### Screening crystals that contain aluminium by maximum atomic spin moment

Using GPAW with RPBE, candidates from 10 crystals that contain aluminium are calculated one by one until the maximum atomic spin moment matches 0.898 μB within 0.040 μB. The crystal structures were relaxed beforehand with PBEsol, a different method from the one used for these values. For each candidate, the density of states near the Fermi level was obtained in earlier calculations. The values are collected here.

| candidate | DOS within 0.2 eV of the Fermi level (states/eV per atom) |
|---|---|
| La2AlFeO6 (Fm-3m) | 0.462 |
| AlCo3 (Cu3Au type) | 1.491 |
| Al2CoPt (P4/mmm) | 0.311 |
| Al5Ni2IrRu (Pmm2) | 0.702 |
| La2AlRuO6 (Fm-3m) | 0.409 |
| Al5Ni2AgRu (Pmm2) | 0.643 |
| TiAlInP3 (P3m1) | 0.418 |
| Al4Mo (Immm) | 0.455 |
| AlFePtRh (Pmmm) | 0.716 |
| AlCoCu2 (P4mm) | 0.503 |

The choice is guided by earlier results for crystals that contain aluminium, where a larger maximum atomic spin moment is mostly found together with a higher density of states near the Fermi level.

First, Al4Mo is calculated, giving 0.392 μB. That is too low, so the next candidate should have a higher density of states near the Fermi level: Al5Ni2AgRu, with 0.643 states/eV per atom. It gives 0.515 μB. Since the result is too low, we pick a crystal with a higher density of states near the Fermi level, namely AlFePtRh (0.716 states/eV per atom), and get 2.958 μB. The last two results, joined by a straight line, point to a density of states near the Fermi level of about 0.654 states/eV per atom. Of those left, Al5Ni2IrRu with 0.702 states/eV per atom is nearest. It yields 0.882 μB. The search among the candidates therefore ends with this crystal, whose result lies within the tolerance.